The aim was a volume per atom of 13.710 Å³ for Ba2ZrTiO6 (Fm-3m), with a tolerance of 0.010 Å³, reached by varying the biaxial strain in the (001) plane. All runs were done in LAMMPS 22 Jul 2025 at the rigid-ion Morse level. Runs were available for 0, +0.5, +1 and +1.5 %, and only for these.

The first run, at +1.5 %, gave 13.939 Å³. The result up to this point was too high, and stretching a crystal usually gives it more volume. The search accordingly moved to +1 %, where the value was 13.860 Å³. From the last two runs, a linear estimate placed the target near +0.05 %. Since 0 % was the closest available setting, it was used, giving 13.710 Å³. This was within the tolerance, and the search ended after three runs.